Goal: find the biaxial strain in the (10-10) plane that brings the volume per atom of ScB2 (P6/mmm) to 10.095 Å³, give or take 0.030 Å³. Method: PBEsol, code: GPAW. Only -1.6, -0.8, 0, +0.8 and +1.6 % are available as settings for a run.

Starting point: 0 %, which gives 9.811 Å³.

The current result is too low. It helps to recall that stretching a crystal usually gives it more volume. Following that, we moved to +0.8 %, with a result of 9.950 Å³.

From the last two runs, a straight line predicts the target at roughly +1.63 %. The nearest setting on offer is +1.6 %. It yields 10.090 Å³.

The result lies within the tolerance, and we stop the search at this point.